Which biaxial strain in the (001) plane gives Ti2SnO6 (C2) a volume per atom of 18.780 Å³, within 0.070 Å³? Calculations with PBEsol in VASP will tell us. Our options for the calculation are -1, 0, +1 and +2 %. Any answer has to be one of these.

Starting with 0 %, the result is 18.615 Å³.

With the value too low, and given that stretching a crystal usually gives it more volume, the next setting to try is +1 %. It gives 18.979 Å³. That leaves us with no match. The neighbours 0 % and +1 % straddle 18.780 Å³ without either meeting the tolerance. Closest is 0 %, with 18.615 Å³. If we just draw a straight line between their results, it reaches 18.780 Å³ around +0.5 %.